# Tuning the ionisation energy of SnBiSbTe4 (single layer) by biaxial strain in its plane

For SnBiSbTe4 (single layer), the biaxial strain in its plane is sought that gives an ionisation energy of 5.249 eV to within 0.030 eV. Each setting is evaluated with PBE in GPAW. Because the runs were restricted to -3, -1.5, 0, +1.5 and +3 %, intermediate settings are not considered here.

The search begins at 0 %, where the result is 5.088 eV.

Because the value falls short of the target and one run gives no direction, the next calculation is made at +1.5 %, with the result 5.178 eV.

Drawing a straight line through the two most recent results puts the target near +2.7 %. The closest setting that can be used, +3 %, yields 5.247 eV.

This lies within the tolerance, and the search ends.